Which of 10 crystals that contain zirconium has a density of states near the Fermi level of 0.270 states/eV per atom, within 0.020 states/eV per atom? The density of states near the Fermi level is calculated for one candidate at a time with PBEsol in VASP. Earlier calculations give the mean nearest-neighbour distance of every candidate, as set out in the following table.

```
candidate   structure  mean nearest-neighbour distance (Å)
ZrInNi2       Heusler                                2.698
ZrFePb           Ima2                                2.617
Sr2ZrRuO6        C2/m                                2.098
Zr5C2N3        I4/mmm                                2.277
SrCaZrNbO6      F-43m                                2.174
ZrHfNbN3         I4mm                                2.201
ZrAs        NiAs type                                2.733
Zr2HfTiSi4       Pmm2                                2.652
ZrH          P4_2/mmc                                2.026
ZrHf2CN           R3m                                2.225
```

Earlier results for crystals that contain zirconium show that those with a larger mean nearest-neighbour distance mostly have a higher density of states near the Fermi level. This guides the choice of candidate.

The first candidate is ZrHf2CN, with a density of states near the Fermi level of 0.718 states/eV per atom.

The result exceeds the target. The next candidate is therefore Sr2ZrRuO6, whose mean nearest-neighbour distance is smaller at 2.098 Å, and it yields 0.261 states/eV per atom.

With the target of 0.270 states/eV per atom met within the tolerance, the search ends here, after two runs, with this crystal.